The goal is to find the pressure at which the minimum direct gap for MgZn4O5 (I-4m2) comes to 1.05 eV, within 0.01 eV. I ran PBEsol calculations in Quantum ESPRESSO 7.5 at several settings. Only 0, 2.5, 5 and 7.5 GPa are available as settings for the runs, so intermediate values can't be checked directly.

First run: 0 GPa, giving 1.02 eV.

That first value was too low, and because it came from the setting at the edge of the range, there's just one direction left to try. 2.5 GPa came next and gave 1.05 eV. That's within the tolerance, so the search is done.